Mean nearest-neighbour distance of Zr3Si3N8 (R3) as a function of biaxial strain in the (0001) plane

Using PBEsol in GPAW, runs at several settings of the biaxial strain in the (0001) plane are made until the mean nearest-neighbour distance of Zr3Si3N8 (R3) lies within 0.0006 Å of 1.8046 Å. Calculations are available only at -2.4, -1.2, 0, +1.2 and +2.4 %.

We start at 0 %, which gives 1.8110 Å.

Given that stretching a crystal usually moves its atoms apart and that the present value is too high, the next run uses -1.2 %. Its result is 1.8078 Å.

A linear estimate from the last two runs places the target near -2.4 %. The closest setting that can be run is -2.4 %, and it gives 1.8045 Å.

The result lies within the tolerance, so the search stops here.